Setting the lattice parameter b of W3MoS8 (Imm2) by varying the pressure

The lattice parameter b of W3MoS8 (Imm2) depends on the pressure. Runs with rev-vdW-DF2 in VASP are used to find where it comes to 23.663 Å, within 0.080 Å. Runs can only be done at 0, 2, 4 and 8 GPa. Nothing in between is available.

The first run, at 8 GPa, gives 23.127 Å. We know that pressure usually shortens the lattice parameters. With the value so far too low, the next setting to try is 4 GPa. It gives 23.682 Å. This meets the tolerance, which ends the search after two runs.